Calculations with SevenNet-l3i5 in SevenNet 0.13.0 serve to establish the biaxial strain in the (001) plane at which Nb3W3C5 (Cm) attains an in-plane stress of 4.208 GPa, within 0.400 GPa. The available runs are restricted to the settings -1.6, -0.8, +0.8 and +1.6 %.

At -0.8 %, the first run yields -2.073 GPa. It is known that more stretching needs more tensile stress. With the present value too low, the appropriate next setting is +1.6 %, and it gives 3.949 GPa. The target of 4.208 GPa is reached at +1.6 %, where the result is 3.949 GPa, after two runs.